We look for the biaxial strain in the (001) plane that brings the band gap of ZnS (zinc blende) to 2.001 eV, allowing a deviation of 0.010 eV. Each run uses LDA in Quantum ESPRESSO. Calculations can only be carried out at the following settings: -1.5, 0, +1.5 and +3 %.

The search begins with a run at -1.5 %, which gives 2.131 eV. Next comes 0 %, which gives 2.125 eV. It is chosen because the first run, made at the extreme setting, gave a value that was too high, so only settings on the opposite side are left to try. Since the last step helped but fell short, the next run goes further, to +3 %, and gives 1.878 eV. A straight line through the last two runs reaches the target at about +1.5 %. The nearest available setting is +1.5 %, which gives 1.995 eV. This meets the target of 2.001 eV within the tolerance, and the search ends.